From a set of 11 crystals of space group I-4, a crystal with a maximum zone-centre phonon frequency without LO shift of 253.59 cm⁻¹, within 20.00 cm⁻¹, is to be found. For this, MACE-MPA-0 calculations in MACE are carried out on one candidate after another. The following table gives, for each candidate, the bulk modulus taken from earlier calculations.

| candidate | bulk modulus (GPa) |
|---|---|
| HfZn4SiO8 | 102.56 |
| Ta5Nb5Si6 | 258.68 |
| CaCu2PbSe4 | 41.62 |
| ZrHfSiGeSe8 | 61.37 |
| Zn2InPN4 | 143.70 |
| HfSi4C5 | 189.38 |
| Cu4SiGeO8 | 110.54 |
| Li2GaInS4 | 41.18 |
| Hf2SiGeO8 | 222.96 |
| Mg4SiSnO8 | 102.35 |
| Al5SbP4 | 87.74 |

The choice of the next candidate is guided by earlier results for crystals of space group I-4, in which a higher bulk modulus is mostly accompanied by a higher maximum zone-centre phonon frequency without LO shift.

The search starts with HfZn4SiO8, for which the calculation gives 791.74 cm⁻¹. The result lies above the target. Moving to a lower bulk modulus, the next candidate is CaCu2PbSe4 (41.62 GPa), which gives 198.43 cm⁻¹. To bring the result up, a candidate with a higher bulk modulus is needed. The next calculation is for ZrHfSiGeSe8, with a bulk modulus of 61.37 GPa, and gives 262.15 cm⁻¹. This crystal is therefore the one sought, and the search ends here.